# Control of the distance to the site's neighbours of GaInSb2 (P3m1) by share of Sb replaced by Se

At which share of Sb replaced by Se does the distance to the site's neighbours of GaInSb2 (P3m1) reach 2.65 Å, within 0.01 Å? We answer this with PBEsol calculations in VASP 6.6.1. Calculations are available only at 0, 5.56, 12.5 and 25 %.

The first run, at 12.5 %, gives 2.69 Å. The result lies above the target. To find the direction, we calculate at 0 % and obtain 2.73 Å. Linear estimation puts the target at about 25.0 %. The nearest setting available is 25 %, giving 2.65 Å. This meets the target of 2.65 Å within tolerance, ending the search after three runs.